Runs with HSE03 in VASP 6.6.1 are made on 11 crystals of two elements, one candidate at a time, to find one with a band gap of 2.8 eV to within 0.1 eV. These runs used structures relaxed previously with PBE. The mean atomic mass is available for all the candidates, as follows.

| candidate | structure | mean atomic mass (u) |
|---|---|---|
| VF2 | rutile | 30 |
| SiSn7 | P-43m | 107 |
| BAs | zinc blende | 43 |
| BSb | zinc blende | 66 |
| Si2Ge | P3m1 | 43 |
| SnO2 | P3_221 | 50 |
| Si3N4 | Fd-3m | 20 |
| CuCl | zinc blende | 49 |
| SiGe2 | I-4m2 | 58 |
| P2Te | P6_3/mmc | 63 |
| Na3P | P6_3/mmc | 25 |

The choice is steered by earlier results for crystals of two elements, in which mean atomic mass and band gap mostly move in opposite directions, a higher mean atomic mass going with a smaller band gap.

Starting with Si2Ge: 0.6 eV. The value falls short, so we pick Si3N4, with a lower mean atomic mass of 20 u. Result: 4.4 eV. Linear estimate from the last two results: a mean atomic mass of about 30 u. The closest remaining candidate is VF2, at 30 u, which gives 2.7 eV. This is the crystal we were looking for, so the search stops here.